### Looking through films that contain cadmium for a crystal with a given surface energy

The task is to find, among 12 films that contain cadmium, a crystal with a surface energy of 0.263 J/m², within 0.020 J/m². Each candidate is calculated in turn with LDA in Quantum ESPRESSO. Earlier work has given us the mean nearest-neighbour distance for all candidates, shown in the following table.

| candidate | crystal structure | film | mean nearest-neighbour distance (Å) |
|---|---|---|---|
| Cd5Te4S(11-20) | R3m | 8.9 Å | 2.657 |
| ZnCdO2(11-20) | R3m | 6.6 Å | 1.932 |
| Cd2SeS(100) | Pmn2_1 | 6.3 Å | 2.478 |
| CdTe(110) | zinc blende | 11.4 Å | 2.749 |
| MnCdTe2(11-20) | P-3m1 | 4.1 Å | 2.794 |
| ZnCd2Te2S(010) | Imm2 | 6.5 Å | 2.542 |
| MgZn3CdS5(11-20) | R3m | 7.7 Å | 2.280 |
| CdHgSeS(11-20) | R3m | 4.2 Å | 2.465 |
| ZnCdSe2(11-20) | R3m | 8.1 Å | 2.427 |
| CdSnO3(0001) | R-3 | 4.9 Å | 2.062 |
| Mg2CdO3(10-10) | P-3m1 | 5.3 Å | 1.945 |
| Cd2TeSe(11-20) | P3m1 | 6.6 Å | 2.610 |

Earlier results for films that contain cadmium show that those with a larger mean nearest-neighbour distance mostly have a lower surface energy. We use this to guide the choice.

Our first calculation is for Mg2CdO3(10-10), and it gives a surface energy of 2.507 J/m². We need to come down, so we try a larger mean nearest-neighbour distance: MnCdTe2(11-20) at 2.794 Å, which gives 0.254 J/m². MnCdTe2(11-20) meets the target with 0.254 J/m², after two runs.